The question addressed here is what biaxial strain in the (001) plane gives ZrTiO4 (I-4m2) a volume per atom of 12.94 Å³, within 0.01 Å³. It is answered by a sequence of MACE-MPA-0+D3(BJ) calculations in MACE. Calculations are available only at the following settings: -3, -2, -1 and 0 %.

The search begins at 0 %, where the result is 13.19 Å³. So far the result is too high. It is known that stretching a crystal usually gives it more volume. The search therefore moves to -2 %, which yields 13.02 Å³. From the last two runs, a linear estimate puts the target at about -2.9 %. Of the settings available, -3 % lies closest, and there the result is 12.94 Å³. With this result inside the tolerance, the search is complete after three runs.